For Ba2ZnS3 (Pnma), at which biaxial strain in the (001) plane does the density come to 4.47 g/cm³ within 0.01 g/cm³? This is settled by PET-OMat-S calculations in UPET. We can run at -1.5, -1, -0.5 and 0 % and at no other settings.

At 0 % the calculation returns 4.39 g/cm³. -1 % was chosen next because stretching a crystal usually lowers its density and the last value was too low. It comes out at 4.44 g/cm³. By a linear estimate the target sits at about -1.60 %, so the next run is at the nearest available setting, -1.5 %. Result: 4.47 g/cm³. This meets the target of 4.47 g/cm³ to within the tolerance, and the search ends.